# Finding the number of layers that gives NbSe2 (P6_3/mmc) a chosen work function

The goal is to find the number of layers that gives NbSe2 (P6_3/mmc) a work function of 5.65 eV, within 0.01 eV. Calculations with r2SCAN in VASP 6.6.1 are used for this. The crystal structures had been relaxed with PBE+D3(BJ) before these calculations. We were limited to runs at 1, 2, 3 and 4 layers.

The search begins at 4 layers. Here the result is 5.74 eV.

A value above the target at the end of the range leaves only one direction open. The run with 3 layers comes next and gives 5.73 eV.

The direction of the last step was correct. It was just too small. A run further on, at 2 layers, gives 5.72 eV.

The last step was in the right direction. More of the same change is needed. The run at 1 layer gives 5.65 eV.

The result matches 5.65 eV within the tolerance. So the search stops after four runs.